## Tuning the mean nearest-neighbour distance of Zn3Ni3Ge2 (Pm) by biaxial strain in the (001) plane

The biaxial strain in the (001) plane at which Zn3Ni3Ge2 (Pm) has a mean nearest-neighbour distance of 2.5167 Å (tolerance 0.0009 Å) is determined from a series of PBEsol calculations with VASP 6.6.1. Calculations are available only at 0, +0.5, +1 and +1.5 %.

At 0 %, the calculation yields 2.4996 Å. The result is too low. The next setting, +1 %, was taken on the side indicated by the fact that stretching a crystal usually moves its atoms apart. It gave 2.5109 Å. The straight line through the previous two results meets the target at roughly +1.51 %, so the next run is at +1.5 %, the closest setting available. It gives 2.5171 Å. This meets the target within the tolerance. No further runs were made.